Our task is to find, among 12 crystals of space group P3_121, a crystal whose volume per atom is 24.7 Å³, within 0.6 Å³. Each candidate is calculated in turn with PBEsol, using Quantum ESPRESSO.

The table below lists the mean atomic mass of each candidate, which is already known.

| candidate | mean atomic mass (u) |
|---|---|
| HgTe | 164.1 |
| InPO4 | 35.0 |
| BeCl2 | 26.6 |
| Ga2O3 | 37.5 |
| GaPO4 | 27.4 |
| BeH2 | 3.7 |
| ZrO2 | 41.1 |
| BSbO4 | 32.8 |
| BPO4 | 17.6 |
| GaAsO4 | 34.8 |
| SiSe2 | 62.0 |
| TiO2 | 26.6 |

Earlier results for crystals of space group P3_121 show that those with a higher mean atomic mass mostly have a larger volume per atom. We use this to guide the choice.

Starting with BeH2, we obtain 7.3 Å³. Too low, then, and so the next candidate should have a higher mean atomic mass. We take SiSe2 (62.0 u) and find 24.7 Å³. The search is finished, since this crystal comes close enough to 24.7 Å³. It took two runs.